**Matching a wanted maximum zone-centre phonon frequency without LO shift within crystals that contain bismuth**

We search 8 crystals that contain bismuth for a maximum zone-centre phonon frequency without LO shift of 209.41 cm⁻¹, within 20.00 cm⁻¹, calculating one candidate after another with PBE in CP2K 2026.2. The table shows the volume per atom of every candidate, taken from earlier calculations.

| candidate | volume per atom (Å³) |
|---|---|
| LaAgBiSb (P4/nmm) | 28.274 |
| LaReBiSb (I4/mmm) | 26.535 |
| La2Al3BiO9 (Cmmm) | 11.101 |
| Al4BiSbP2 (Pmm2) | 25.792 |
| YNiBi (half-Heusler) | 23.031 |
| BiP (R3m) | 26.341 |
| RuBiO3 (R3c) | 12.490 |
| BiVO4 (P2/m) | 13.325 |

Earlier results for crystals that contain bismuth show that those with a larger volume per atom mostly have a lower maximum zone-centre phonon frequency without LO shift. We use this to choose the next candidate.

First up is BiVO4, which gives 677.04 cm⁻¹. Above the target, so a larger volume per atom is next: LaAgBiSb with 28.274 Å³. Result: 138.37 cm⁻¹. From the last two results, a straight line gives a volume per atom of about 26.303 Å³. Closest among the rest is BiP at 26.341 Å³, which gives 216.10 cm⁻¹. That matches the target 209.41 cm⁻¹ within the tolerance, so this is the crystal we wanted.